## A search over crystals of space group Cmcm for a chosen value of volume per atom

We have 10 crystals of space group Cmcm and want one with a volume per atom of 9.8 Å³, allowing 0.7 Å³. Calculations with SevenNet-l3i5 in SevenNet are made for one candidate at a time.

We start from the mean atomic mass of the candidates, known in advance and given in the following table.

```
candidate  mean atomic mass (u)
CaTi2O5                   26.98
TiSi2                     34.68
NiCN2                     24.68
Cu2O                      47.70
TaSbSe5                   99.65
MgMoO4                    30.71
LaGdCuO4                  60.53
CaSn                      79.39
ZrSi                      59.65
MnSeO4                    32.98
```

To choose the next candidate, we use a trend seen in earlier results for crystals of space group Cmcm: where the mean atomic mass is higher, the volume per atom is mostly larger as well.

1. First we calculate ZrSi and find 17.8 Å³.
2. The value lies above the target. Moving to a lower mean atomic mass, we calculate Cu2O, whose mean atomic mass is 47.70 u, and get 13.3 Å³.
3. The last two results, joined by a straight line, reach the target at a mean atomic mass of roughly 38.41 u. TiSi2, with 34.68 u, is the nearest candidate left, and its result is 14.3 Å³.
4. For TiSi2, the result went the wrong way despite the rule of thumb. Clearly the mean atomic mass does not decide everything, and the search goes on. Since we are above the target, we choose a crystal with a lower mean atomic mass. NiCN2, at 24.68 u, gives 9.8 Å³.

That is close enough to the target of 9.8 Å³, so this crystal is our answer.